This search looks for a crystal with a bulk modulus of 118 GPa, within 5 GPa, among 10 crystals that contain silver. The bulk modulus is calculated with PBE in Quantum ESPRESSO, one candidate at a time.

Earlier calculations provide the starting data. The table lists the formation energy for each candidate.

```
candidate,structure,formation energy (eV/atom)
AgHF2,R-3m,-1.3050
KAgSnF6,F-43m,-2.2642
Sr2AgAuBi2,P-6m2,-0.6724
K4Ag2SbAs,Amm2,-0.4093
Co3Ag,Cu3Au type,0.3522
KLi2AgF4,I-4,-2.3569
CaAg2IN,P4/mmm,-0.2238
AgMo3,Cu3Au type,0.4081
LiAgF2,P3m1,-1.9148
AgAu,P4/mmm,-0.0592
```

In earlier results for crystals that contain silver, the formation energy and the bulk modulus mostly rise together. Candidates with a higher formation energy are therefore expected to have a higher bulk modulus. This guides the choice.

The search starts with LiAgF2. The result is 44 GPa. The value is too low. Sr2AgAuBi2 is calculated next, because its formation energy of -0.6724 eV/atom is higher. The result is 37 GPa. The rule of thumb fails for Sr2AgAuBi2, whose result moved away from the target. This shows that the formation energy does not explain everything. The search proceeds. Since the value is too low, the next crystal needs a higher formation energy. AgMo3 has a formation energy of 0.4081 eV/atom. Its calculated value is 222 GPa. Fitting a straight line to the last two results gives a formation energy of about -0.1993 eV/atom. Of the candidates left, CaAg2IN is closest, with -0.2238 eV/atom. It yields 62 GPa. From the two latest results, a linear estimate puts the target at a formation energy of -0.0026 eV/atom. The next candidate is AgAu, whose formation energy is -0.0592 eV/atom. The calculation gives 115 GPa. This is the crystal the search was looking for. It was found after five runs.